### Finding the biaxial strain in the (0001) plane that gives LaYAl2O6 (R32) the wanted birefringence

Problem: at which biaxial strain in the (0001) plane does the birefringence of LaYAl2O6 (R32) reach -0.042, to within 0.001? We answer this with PBEsol calculations in VASP. Keep in mind that calculations are available only at -2.4, -1.2, 0, +1.2 and +2.4 %, so the answer has to be one of these settings.

The first run, at 0 %, gives -0.036. Too high. To learn which direction helps, we make a second run at -2.4 % and obtain -0.025. The linear estimate through the last two runs is about +1.3 %. At +1.2 %, the nearest setting available, the result is -0.042. The target is met within the tolerance, and the search is complete.

All runs discussed so far are collected below in the order in which they were made.

| strain (%) | birefringence, extraordinary less ordinary index |
|---|---|
| 0 | -0.036 |
| -2.4 | -0.025 |
| 1.2 | -0.042 |